Our question is this: which pressure brings the volume per atom of Ca2LaPC (P4mm) to 21.2 Å³, to within 0.2 Å³? To find out, we run calculations with PBEsol in VASP. One practical point before we go on: calculations can be done only at 0, 2, 4 and 6 GPa.

Our first run is at 0 GPa. It gives 24.6 Å³. The current result is too high. We can use what we know, namely that pressure lowers the volume per atom, to pick 4 GPa as the next setting. It gives 21.8 Å³. Good direction, but not enough. We try 6 GPa, further on, which gives 21.2 Å³. With 21.2 Å³ at 6 GPa, we have reached the target of 21.2 Å³, after three runs.